Which of 12 crystals of space group I4_1/amd has a volume per atom of 8.477 Å³, within 1.000 Å³? The volume per atom is calculated with PET-MAD-S 1.6+D3(BJ) in UPET, one candidate at a time.

The following table lists the mean atomic mass of each candidate, which is already available.

```
candidate  mean atomic mass (u)
GeO2                         35
TeBr4                        89
AuBr                        138
CaCu2O2                      40
SiO2                         20
ZrSiO4                       31
TeI4                        127
HfO2                         70
SrCu2O2                      49
LaVO4                        42
ZrS2                         52
ScInN2                       47
```

Since earlier results for crystals of space group I4_1/amd mostly pair a higher mean atomic mass with a larger volume per atom, the candidates are chosen accordingly.

1. The search begins with ZrS2. Its volume per atom is 23.224 Å³.
2. The result exceeds the target. The next candidate therefore has a lower mean atomic mass: SiO2 (20 u), which gives 8.436 Å³.

This crystal satisfies the tolerance and is the one looked for, and the search concludes after two runs.